## TiPtTe3S (single layer): choosing the biaxial strain in its plane to reach a target film height

The question here is at which biaxial strain in its plane the film height of TiPtTe3S (single layer) reaches 3.394 Å, within 0.006 Å. We answer it with PET-OMat-S calculations in UPET. We can run the calculation at -1.5, -0.75, 0, +0.75 and +1.5 %, and at no other setting.

A first run at -1.5 % yields 3.505 Å. Because the first run already sat at the end of the range and came out too high, every remaining setting lies on one side of it. We therefore continued with -0.75 % and obtained 3.479 Å. A linear estimate from the last two runs puts the target near +1.70 %. We run at +1.5 %, the closest setting available, and get 3.393 Å. This meets the target of 3.394 Å within the tolerance, so no further runs are needed.